The net spin moment per atom of crystals of space group R3m that contain nickel: a targeted search

Among 16 crystals of space group R3m that contain nickel, we seek one whose net spin moment per atom equals 0.925 μB within 0.050 μB. The net spin moment per atom is computed with PBEsol in Quantum ESPRESSO, for a single candidate per run. We begin from values obtained in earlier calculations. The density of states near the Fermi level of each candidate is shown below.

| candidate | DOS within 0.2 eV of the Fermi level (states/eV per atom) |
|---|---|
| Mn2CdNiSb2 | 0.531 |
| FeNi2Pd | 1.206 |
| Hf2CoNiSi2 | 1.238 |
| Ni2PdPt | 1.519 |
| MnCo3Ni | 1.254 |
| Al3CoNi | 0.920 |
| CoNi2Cu2 | 0.950 |
| Mn2NiPdSb2 | 0.266 |
| FeCoNi2 | 1.183 |
| Co2NiCu | 0.860 |
| Mn2NiCuSb2 | 0.376 |
| Ni2CuRu | 1.279 |
| Co2NiAg | 0.923 |
| Co3NiRu | 1.216 |
| Co3NiCu | 0.901 |
| CoNiPt2 | 1.116 |

The choice is guided by earlier results for crystals of space group R3m that contain nickel. In those, crystals with a higher density of states near the Fermi level mostly show a smaller net spin moment per atom. We begin with FeNi2Pd. Result: 1.071 μB. We are above the target and go to a higher density of states near the Fermi level: the calculation for Ni2CuRu, with a density of states near the Fermi level of 1.279 states/eV per atom, yields 0.157 μB. The result is below the target. We therefore choose a candidate with a lower density of states near the Fermi level, namely Co3NiRu (1.216 states/eV per atom), and obtain 1.043 μB. That is too high, so a crystal with a higher density of states near the Fermi level is next: MnCo3Ni, with a density of states near the Fermi level of 1.254 states/eV per atom. It gives 0.924 μB. That meets the target of 0.925 μB, so the search stops with this crystal.